Band gap of La2AlGaO6 (R-3) as a function of pressure

Below, the pressure is varied for La2AlGaO6 (R-3) until its band gap lies within 0.006 eV of 4.218 eV. The calculations were done in CP2K with PBEsol. All crystal structures were first relaxed with PBE, and the calculations were then done on those structures. Results can be looked up for the settings 0, 5, 10, 15 and 20 GPa, but not for any intermediate setting.

We start at 5 GPa, which gives 4.336 eV. The result is above the target. A single run does not tell us the direction, so a second one follows at 15 GPa, giving 4.260 eV. A straight line through the last two runs reaches the target at about 20.5 GPa. The nearest setting available is 20 GPa, which gives 4.217 eV. With this result the target of 4.218 eV is met, and the search ends.